The pressure at which the minimum direct gap of YAl7N8 (P4/mmm) attains 0.819 eV, within 0.006 eV, was located by means of r2SCAN calculations in VASP 6.6.1. The crystal structures used in these calculations had previously been relaxed with PBEsol. Runs are available at 0, 1.5, 3 and 4.5 GPa and at no other settings.

The first run was performed at 0 GPa and gave 0.890 eV.
An extreme setting was used for the first run, and its value exceeded the target. The remaining candidates therefore all lay to one side of it. Moving to 1.5 GPa gave 0.861 eV.
The last two results, joined by a straight line, point to about 3.7 GPa. A calculation at the nearest available setting, 3 GPa, gave 0.832 eV.
The last step moved in the right direction but not far enough, so the next calculation was made further on, at 4.5 GPa. It gave 0.804 eV.
Although the target of 0.819 eV is bracketed by the results for 3 GPa and 4.5 GPa, two neighbouring settings, neither lies within the tolerance, so the search stops without a match. The closest result is 0.832 eV, obtained with 3 GPa. Interpolating linearly, the target would be reached at roughly 3.7 GPa.